## Search over the strain along [0001] under uniaxial stress for a target maximum zone-centre phonon frequency without LO shift of Al2Ni (CdI2 type)

The aim of this part was to find the strain along [0001] under uniaxial stress at which the maximum zone-centre phonon frequency without LO shift of Al2Ni (CdI2 type) reached 349.0 cm⁻¹, within 1.0 cm⁻¹. To answer this, calculations were run with EAM in LAMMPS. Calculations could be done only for the settings -2.4, -1.6, -0.8 and 0 %, and no values between or beyond these were available.

The search began at 0 %, with a result of 328.0 cm⁻¹. With the first result too low at the outermost setting, only one direction was left to search. I then ran -1.6 %, and it gave 340.8 cm⁻¹. From a straight line through the two most recent runs, the target lay at about -2.62 %. The next run was made at -2.4 %, the nearest available setting, and gave 349.1 cm⁻¹. Since this lay within the tolerance, no further runs were needed, and three runs had been made in total.